The aim was to find the pressure at which Zr2HfO6 (P-3m1) attained a lattice parameter c of 8.742 Å within 0.004 Å. Calculations were performed with PBEsol in SIESTA. Only the settings 0, 2, 4 and 8 GPa were available for the calculations.

We started at 0 GPa and obtained 8.764 Å. The result was too high, so the next setting was taken on the side indicated by the relation that pressure usually shortens the lattice parameters. 2 GPa was then calculated, giving 8.742 Å. With this value within the tolerance, the search ended.